**Selection among point defects in crystals that contain oxygen by change in volume per atom**

Among 14 point defects in crystals that contain oxygen we look for a crystal whose change in volume per atom is 3.03 % to within 0.30 %. Each candidate is calculated separately with PBEsol, using GPAW.

Values of distance to the site's neighbours, known from earlier calculations, are as follows for each candidate.

```
candidate  crystal structure                      defect  mean distance to neighbours (Å)
Ba2TaFeO6             P4/mmm                     16.7% N                             1.91
Y2Ti2O7                Fd-3m   S-doped, cell of 44 atoms                             2.50
K2NbBiO6               Fm-3m  Mo-doped, cell of 40 atoms                             1.96
NaFeO2                  C2/m  Pb-doped, cell of 32 atoms                             2.43
LuScTi2O7                 C2                       25% V                             1.81
Cu2O                   Pn-3m   N-doped, cell of 24 atoms                             1.80
ZnSiH2O4                  Pm  Al-doped, cell of 32 atoms                             1.93
Ca3P2O8                 R-3m                      25% Si                             1.64
Ba2ZrHfO6             P4/mmm  As-doped, cell of 30 atoms                             2.54
Zr2HfTiO8                I-4                      25% Lu                             2.28
ZrHf3O8                 Pmm2                     12.5% N                             2.11
In2O3                   R-3c                      25% Ce                             2.36
HfTiPb2O6               Pmm2                     8.33% F                             2.07
AlInCu2O4              P-6m2                    16.7% Si                             1.89
```

Among point defects in crystals that contain oxygen, earlier results show a common trend: the larger the distance to the site's neighbours, the larger the change in volume per atom, in most cases. This trend directs the search.

We start with ZrHf3O8 with 12.5% N, which gives 1.14 %. Since the value falls short of the target, we turn to a crystal with a larger distance to the site's neighbours, Zr2HfTiO8 with 25% Lu (2.28 Å). Its result is 1.77 %. A candidate with a larger distance to the site's neighbours should bring the value up. The next one is Pb-doped NaFeO2, whose distance to the site's neighbours is 2.43 Å, and it gives 3.05 %. With a result this close to 3.03 %, this crystal is the one looked for, and the search is complete.